### Which pressure gives BP (wurtzite) the maximum zone-centre phonon frequency without LO shift we want?

Using GFN1-xTB in tblite 0.8.0, we search for the pressure at which the maximum zone-centre phonon frequency without LO shift of BP (wurtzite) equals 803 cm⁻¹ within 2 cm⁻¹. The available runs cover 0, 1.5, 3 and 6 GPa, and no other settings.

At 0 GPa, the first calculation gives 789 cm⁻¹. Our first run sat at the end of the range of settings, and its value came out too low. Only settings on one side remain, so we try 3 GPa next, which gives 804 cm⁻¹. The result is within the tolerance, and the search is finished after two runs. For exactly 803 cm⁻¹, interpolating between the runs gives a setting of about 2.80 GPa.